This section looks for a crystal among 12 crystals that contain cobalt whose volume per atom is 16.420 Å³, give or take 0.200 Å³. Candidates are calculated one by one with PET-OMat-S in UPET 0.3.1. Below we list the mean atomic mass, which is already available for all candidates.

```
candidate            mean atomic mass (u)
NbCo6Mo (P-6m2)                        68
FeCoB2 (I-4m2)                         34
CoAgAu2 (C2/m)                        140
Al13Co2Pb (Amm2)                       42
CoCu2SnSe4 (I-42m)                     78
GaCoCuRu (P4mm)                        73
TiNb3Co8 (P3m1)                        67
Co6GeSnC2 (P4/mmm)                     57
MnFe6CoPt2 (P4mm)                      84
HfVCo2 (P4/mmm)                        87
Co11Rh (Pmm2)                          63
Mn3Zn2Co6Sb (P-3m1)                    64
```

For crystals that contain cobalt, a higher mean atomic mass has mostly gone along with a larger volume per atom in earlier results. That trend guides which candidate to try. The first candidate is Co6GeSnC2, with a volume per atom of 10.896 Å³. Since the result is below the target, the next candidate should have a higher mean atomic mass. We pick HfVCo2 (87 u), which gives 14.071 Å³. That is too low, so we turn to a crystal with a higher mean atomic mass: CoAgAu2, whose mean atomic mass is 140 u. It gives 16.434 Å³. This is the crystal we were looking for, so the search stops here.